The goal is a minimum direct gap of 4.224 eV, within 0.200 eV, among 15 crystals of space group Pnma. We calculate candidates one by one with HSE06@PBE in GPAW. We relax the crystal structures with LDA before these calculations. We start from the mean atomic mass, already known for all candidates:

<table>
<tr><th>candidate</th><th>mean atomic mass (u)</th></tr>
<tr><td>BaCO3</td><td>39.5</td></tr>
<tr><td>NaNbO3</td><td>32.8</td></tr>
<tr><td>KNO3</td><td>20.2</td></tr>
<tr><td>CsPbI3</td><td>144.2</td></tr>
<tr><td>BiSeBr</td><td>122.6</td></tr>
<tr><td>MgSiO3</td><td>20.1</td></tr>
<tr><td>CaZrO3</td><td>35.9</td></tr>
<tr><td>BiSeI</td><td>138.3</td></tr>
<tr><td>CsPbBr3</td><td>116.0</td></tr>
<tr><td>BiSeCl</td><td>107.8</td></tr>
<tr><td>La2S3</td><td>74.8</td></tr>
<tr><td>ZrPbS3</td><td>78.9</td></tr>
<tr><td>HfSnS3</td><td>78.7</td></tr>
<tr><td>CaHfO3</td><td>53.3</td></tr>
<tr><td>CsPbCl3</td><td>89.3</td></tr>
</table>

For crystals of space group Pnma, earlier results link a higher mean atomic mass to a smaller minimum direct gap in most cases, and we pick candidates accordingly.

We begin with BiSeI and obtain a minimum direct gap of 2.181 eV.

Too low, so we pick CsPbCl3, with a lower mean atomic mass of 89.3 u, and get 4.358 eV.

The search therefore ends with this crystal as the one we are looking for.